I wanted one of 13 crystals that contain germanium with a band gap of 1.33 eV, within 0.05 eV. The candidates were calculated one by one with HSE03 in VASP 6.6.1. The atomic positions and cells were relaxed with rev-vdW-DF2 first, and the calculations here were run on those structures.

For each candidate, the mean atomic mass is already available:

| candidate | mean atomic mass (u) |
|---|---|
| Ge3SnO4 (Pm) | 50.1 |
| Sc2Ge2Se5 (P-3m1) | 70.0 |
| GeSnBi2Te5 (R3m) | 138.6 |
| GePbO2 (P4/nmm) | 78.0 |
| Ge3SnS4 (Pm) | 58.1 |
| GeSe (wurtzite) | 75.8 |
| GeSnSb2Te5 (R3m) | 119.2 |
| GaGe2BiSe5 (P3m1) | 91.0 |
| GeS (Pnma) | 52.3 |
| GaGe2BiTe5 (P3m1) | 118.0 |
| GaGe2BiS5 (P3m1) | 64.9 |
| GeSnO2 (P4/nmm) | 55.8 |
| MnGeBi2Te5 (P3m1) | 131.5 |

What helps here is that, in earlier results for crystals that contain germanium, a higher mean atomic mass has mostly come with a smaller band gap. So the mean atomic mass can guide which one to check.

1. GeSe comes first, at 1.15 eV.
2. Too low means going to a lower mean atomic mass. For GaGe2BiS5 (mean atomic mass 64.9 u) the result is 0.64 eV.
3. GaGe2BiS5 went in the opposite direction to what the mean atomic mass suggested, so the mean atomic mass is only a rough guide. Since the result is below the target, I picked a crystal with a lower mean atomic mass, Ge3SnO4 with 50.1 u, and got 1.43 eV.
4. A straight line through the last two results puts the target at a mean atomic mass of about 52.0 u. Of the candidates left, GeS is closest (52.3 u), and it gives 1.51 eV.
5. GeS went in the opposite direction to what the mean atomic mass suggested, so the mean atomic mass is only a rough guide. Since the result is above the target, I picked a crystal with a higher mean atomic mass, Ge3SnS4 with 58.1 u, and got 1.33 eV.

It's within the tolerance, so this is the one. Total: five runs.